Searching among films with (101) faces for a particular maximum atomic spin moment

I had 9 films with (101) faces and wanted one with a maximum atomic spin moment of 2.98 μB, give or take 0.10 μB. Using PBE in GPAW 26.7.0, I calculated the maximum atomic spin moment for one candidate after another.

Before choosing, it helps to look at the mean nearest-neighbour distance of the candidates, which earlier calculations have already supplied. The table below gathers them.

| candidate | crystal structure | film | mean nearest-neighbour distance (Å) |
|---|---|---|---|
| SrCo2As2(101) | I4/mmm | 3.8 Å | 2.4426 |
| KFe2As2(101) | I4/mmm | 7.2 Å | 2.5251 |
| Ga2NiSe4(101) | I-42m | 14.8 Å | 2.3820 |
| CrSb2(101) | I4/mcm | 4.3 Å | 2.9190 |
| Mn2GaHg(101) | – | 9 Å, Hg at the surface | 2.6410 |
| CaCo2As2(101) | I4/mmm | 11.2 Å | 2.4217 |
| Co2B(101) | I4/mcm | 8.1 Å | 2.0678 |
| LaCo2As2(101) | I4/mmm | 3.8 Å | 2.4108 |
| SrFe2BiAs(101) | – | 8 Å, Bi at the surface | 2.5689 |

To pick the next candidate, I leaned on a pattern seen in earlier results for films with (101) faces: where the mean nearest-neighbour distance is larger, the maximum atomic spin moment is mostly larger as well.

I began with LaCo2As2(101) and got 0.49 μB. That is too low, so next comes a crystal with a larger mean nearest-neighbour distance: Mn2GaHg(101), with 2.6410 Å. It gives 3.29 μB. A straight line through the last two results puts the target at a mean nearest-neighbour distance of about 2.6155 Å. Of the remaining candidates, SrFe2BiAs(101) comes nearest (2.5689 Å), and it gives 2.25 μB. After three runs, the search ends without a match. Going by the results so far and the rule I used to steer the search, the crystal I was after should have a mean nearest-neighbour distance between 2.5689 Å and 2.6410 Å. Yet none of the candidates I had not tried falls in that range. The closest I came was Mn2GaHg(101), at 3.29 μB.